The question here is which of 13 crystals that contain nitrogen has a density of 5.90 g/cm³, within 0.20 g/cm³. The density is calculated for one candidate at a time with SCAN in VASP.

Each candidate's mean atomic mass is known in advance, as the following table shows.

| candidate | mean atomic mass (u) |
|---|---|
| TiVN2 (Pmm2) | 31.7 |
| Ti3VCN3 (Amm2) | 31.1 |
| Al6GaInN8 (C2/m) | 28.7 |
| Y2Sc5InN8 (C222) | 39.3 |
| ScAlGaN3 (I4mm) | 30.6 |
| ScN (zinc blende) | 29.5 |
| Mg3ZnN (Pm-3m) | 30.5 |
| HfTi2N3 (P-3m1) | 52.7 |
| Al3GaB2N6 (P3m1) | 21.4 |
| Hf3Nb3CrN7 (Cm) | 68.9 |
| Zr3Mo2N5 (R-3m) | 53.6 |
| ScV2IN2 (P-6m2) | 50.3 |
| Ga4As3N (P-43m) | 64.7 |

For crystals that contain nitrogen, earlier results indicate that a higher mean atomic mass usually comes with a higher density. The search uses this as a guide.

1. A first calculation for Al3GaB2N6 yields 3.90 g/cm³.
2. Next comes Y2Sc5InN8, chosen for its higher mean atomic mass of 39.3 u because the last result was too low, and it yields 5.27 g/cm³.
3. Drawing a straight line through the last two results places the target near a mean atomic mass of 47.5 u. The closest remaining candidate is ScV2IN2, with 50.3 u, which yields 6.00 g/cm³.

This crystal is therefore the one that was sought.